# Finding the strain along [11-20] under uniaxial stress that gives PtSn4Se10 (P-3m1) a desired mean nearest-neighbour distance

At which strain along [11-20] under uniaxial stress does the mean nearest-neighbour distance of PtSn4Se10 (P-3m1) come to 2.698 Å, within a tolerance of 0.001 Å? To answer this, a series of rev-vdW-DF2 calculations was run in VASP. Calculations are available only at 0, +1, +2 and +3 %, so the answer can be given only in terms of these settings.

Starting at +1 %, the first run returns 2.703 Å.

This value is above the target, and to find out which way to proceed a second run is made at +3 %, which gives 2.698 Å. The result is thus within the tolerance, which concludes the search after two runs.